Among 8 crystals of space group P4/nmm, a crystal with a density of 7.08 g/cm³, within 0.10 g/cm³, is sought. Each candidate is calculated in turn with PET-OMat-S using UPET.

The mean atomic mass of each candidate is already known and is listed below.

| candidate | mean atomic mass (u) |
|---|---|
| KMgAs | 46 |
| LaNiBN | 56 |
| CoIr | 126 |
| MgAuBi | 143 |
| LaOF | 58 |
| VMnAs | 60 |
| CaMnPb | 101 |
| Mn2Sb | 77 |

As a guide, earlier data on crystals of space group P4/nmm show that the density is mostly higher for those whose mean atomic mass is higher. The first candidate is Mn2Sb, with a calculated density of 7.61 g/cm³. Since the value exceeds the target, a crystal with a lower mean atomic mass is chosen next. This is VMnAs, at 60 u, which gives 7.06 g/cm³. This matches the target within the tolerance, so this crystal is the one sought.